Among 13 films with (110) faces, a crystal with an electron affinity of 4.761 eV, to within 0.100 eV, was sought. Candidates were calculated one after another with LDA, using CP2K. These calculations were performed on structures relaxed in advance with PBE.

Previously calculated values of the band gap for the candidates were as follows.

```
candidate        crystal structure                    film  band gap (eV)
BAs(110)               zinc blende                  10.2 Å            0.5
GaCuSe2(110)                 I-42d                   4.0 Å            1.7
GaAs(110)              zinc blende                   6.1 Å            0.3
Pb2SeS(110)                   P4mm                  15.3 Å            0.7
TiO2(110)                        –  10 Å, O at the surface            1.2
ScAl2GaN4(110)                P4mm                  10.7 Å            0.9
Sc2AlN3(110)                I4/mmm                   4.4 Å            1.0
YN(110)                  rock salt                   6.9 Å            1.0
LaOF(110)             half-Heusler                   6.1 Å            3.5
TiSnS4(110)                   Imma                   7.6 Å            0.5
Y2Si2O7(110)                  C2/m                  16.3 Å            4.1
SiC(110)               zinc blende        13.9 Å, H-capped            1.7
Cs2CaZnBr6(110)              Fm-3m                  15.7 Å            2.5
```

Earlier work on films with (110) faces had shown a general tendency for a larger band gap to accompany a smaller electron affinity, and the search followed this tendency.

The first candidate was Cs2CaZnBr6(110), whose electron affinity came out as 4.181 eV. Being too low, the result led to the choice of GaCuSe2(110), a crystal with a smaller band gap of 1.7 eV, which yielded 3.981 eV. The value for GaCuSe2(110) departed from the target rather than approaching it, indicating that factors other than the band gap were involved. Being too low, the result led to the choice of Sc2AlN3(110), a crystal with a smaller band gap of 1.0 eV, which yielded 2.936 eV. Against the expected tendency, Sc2AlN3(110) gave a value further from the target, so the band gap could not account for everything. As the value fell short of the target, the next candidate was GaAs(110), whose band gap was smaller at 0.3 eV. The result was 4.776 eV. The value agreed with the target of 4.761 eV, so this crystal was taken as the one sought.